We look for the share of Si replaced by Ge that gives SnSiO4 (P2) a lattice parameter b of 5.171 Å, within 0.005 Å, using PBE calculations in CP2K. For this exercise, the available settings are limited to 0, 33.3, 66.7 and 100 %.

At 0 %, the first run gives 5.074 Å. Since the starting setting was an extreme one and its result came out too low, the search can only move in one direction. Trying 66.7 % gives 5.140 Å.

The last two runs, joined by a straight line, point to about 98 %. At 100 %, the nearest setting available, the result is 5.168 Å. That is close enough to 5.171 Å to lie within the tolerance, so the search stops after three runs.